Runs with PET-MAD-S 1.6 in UPET 0.3.1 are used to find a crystal with a volume per atom of 34.94 Å³, within 0.50 Å³. There are 14 crystals of three elements to choose from, and they are calculated one at a time.

The candidates and their known mean atomic mass are listed below.

| candidate | structure | mean atomic mass (u) |
|---|---|---|
| Ga7As3P4 | R3 | 59.8 |
| ZnI2O6 | P2_1 | 46.1 |
| Hf4AlGa | P4/mcc | 135.1 |
| Cu3AgBr4 | P-43m | 77.3 |
| Ga3Sb2P | P3m1 | 80.6 |
| TiSiGe | Fdd2 | 49.5 |
| GaInBi2 | P3m1 | 150.6 |
| Pb2Se3S | Fmm2 | 113.9 |
| ScInAg2 | Heusler | 93.9 |
| Na2ClF | R-3m | 25.1 |
| Sc2SnSe4 | I-4m2 | 74.9 |
| NbW3Mo2 | Amm2 | 139.4 |
| VMoGe4 | Cmmm | 72.9 |
| MgBe2N2 | P-3m1 | 14.1 |

Within crystals of three elements, the volume per atom is mostly larger where the mean atomic mass is higher. This rule from earlier results directs the search.

1. A first calculation for TiSiGe yields a volume per atom of 14.84 Å³.
2. The result is too low. So the search turns to a higher mean atomic mass. The choice is GaInBi2, at 150.6 u. Its result is 35.27 Å³.

The target of 34.94 Å³ is reached within the tolerance. This crystal is the answer, found after two runs.